## Finding a crystal with the wanted lattice parameter a among crystals of space group P3m1 that contain carbon

This page records a search among 11 crystals of space group P3m1 that contain carbon for a lattice parameter a of 3.09 Å (tolerance 0.03 Å). Calculations were done one by one with r2SCAN+rVV10 in VASP.

Known mean atomic mass of the candidates:

| candidate | mean atomic mass (u) |
|---|---|
| Hf3Ge2Pb3C4 | 112.5 |
| NbSi2C3 | 30.9 |
| Mo3Ge2Sn3C4 | 69.8 |
| SiGe3C2 | 45.0 |
| HfMo5CN5 | 61.7 |
| Si4Ge5Pb2C | 75.2 |
| ZrSi3Ge2C2 | 43.1 |
| Si7GeC8 | 22.8 |
| HfSi2C3 | 45.1 |
| Ti5TaC4 | 46.8 |
| Zr5TaC4 | 68.5 |

In earlier results for crystals of space group P3m1 that contain carbon, the lattice parameter a is mostly larger when the mean atomic mass is higher. This trend guides the choice.

The first candidate is NbSi2C3, and its lattice parameter a comes out as 2.87 Å. Since the result is below the target, I picked Ti5TaC4, with a higher mean atomic mass of 46.8 u. Its result is 3.08 Å. That matches the target of 3.09 Å within the tolerance, so this crystal is the one, found after two runs.